Search over the share of Sb replaced by As for a target volume per atom in GaIn4Sb5 (Imm2)

At which share of Sb replaced by As does GaIn4Sb5 (Imm2) attain a volume per atom of 26.87 Å³ (tolerance 0.30 Å³)? This is addressed with PBEsol+D3(BJ) calculations performed in SIESTA 5.4.2. Calculations are available only at the following settings: 0, 40, 60, 80 and 100 %.

At 40 %, the initial calculation yields 30.24 Å³.

Since the value is too high and its dependence on the setting is unknown, a second point at 60 % is calculated: 29.02 Å³.

From a straight line through the last two runs, the target lies at about 95 %. The run at 100 %, the closest available setting, gives 26.77 Å³.

The target is met at 100 % with 26.77 Å³, after three runs in total.